**Search among crystals that contain selenium for a target band gap**

The question is which of 11 crystals that contain selenium has a band gap of 1.54 eV, within 0.05 eV. The band gap is calculated with HSEsol in VASP, one candidate at a time. The crystal structures had been relaxed with r2SCAN+D3(BJ) before these calculations. For each candidate, the mean atomic mass is already known. It is given below.

| candidate | mean atomic mass (u) |
|---|---|
| In2TeSe (P-6m2) | 109 |
| K2SeBr3Cl3 (R-3m) | 56 |
| ZrSe2 (CdI2 type) | 83 |
| Sb4Te3Se3 (C2/m) | 111 |
| BiSbTe2Se (P2_1/m) | 133 |
| ZrSe2 (P4_2/nmc) | 83 |
| Ga2TeSe (P-6m2) | 87 |
| ZrSn3Se8 (P-3m1) | 90 |
| Al2TeSe (P-6m2) | 65 |
| VSnSe4 (P2/m) | 81 |
| InSe (R3m) | 97 |

Among crystals that contain selenium, a higher mean atomic mass mostly goes with a smaller band gap. Earlier results show this. The search uses it as a guide.

The search starts with ZrSe2 (P4_2/nmc). The calculated band gap is 1.10 eV.

Since the value is too low, VSnSe4 follows. Its mean atomic mass of 81 u is lower. The calculation gives 0.00 eV.

The step to VSnSe4 went the wrong way. The mean atomic mass is therefore not the only factor. Since the value is too low, K2SeBr3Cl3 follows. Its mean atomic mass of 56 u is lower. The calculation gives 2.64 eV.

A linear estimate from the last two results gives a mean atomic mass of about 66 u. The closest remaining candidate is Al2TeSe, with 65 u. Its result is 1.54 eV.

This crystal is the one sought. The search ends after four runs.